## Finding the biaxial strain in the (0001) plane that gives VPtSe2S2 (P-3m1) the volume per atom we want

We run VASP with PBE+D3(BJ) on VPtSe2S2 (P-3m1) and change the biaxial strain in the (0001) plane until the volume per atom lands on 18.585 Å³, within 0.020 Å³. The runs are limited to -1.6, -0.8, 0, +0.8 and +1.6 %, and nothing in between.

We start at 0 % and get 18.694 Å³. Right now we are too high. Here the physics helps: stretching a crystal usually gives it more volume. That points us to −0.8 %, which gives 18.637 Å³. Fitting a straight line to the last two results, we land at roughly −1.53 %. The closest setting is −1.6 %, and there we get 18.547 Å³. The results for the neighbouring settings −1.6 % and −0.8 % straddle 18.585 Å³, but neither comes within the tolerance. −1.6 % is the closer of the two and gives 18.547 Å³. Joining the two results with a straight line, we reach 18.585 Å³ at about −1.26 %.